The task: find the strain along [0001] under uniaxial stress that gives Co2Pd (CdI2 type) a transverse strain of -0.14 %, within 0.03 %. We use PET-OMat-S in UPET. Only the settings -1.5, -0.75, +0.75 and +1.5 % are available for a run, and the search stays within them.

The first run, at -0.75 %, gives 0.17 %. The current result is too high. Since a crystal that is stretched in one direction usually shrinks across it, the next run moves to +1.5 %, which gives -0.32 %. A linear estimate gives about +0.67 %. Since +0.75 % is the nearest available setting, we run it and get -0.16 %. This lies within the tolerance, so the search stops after three runs.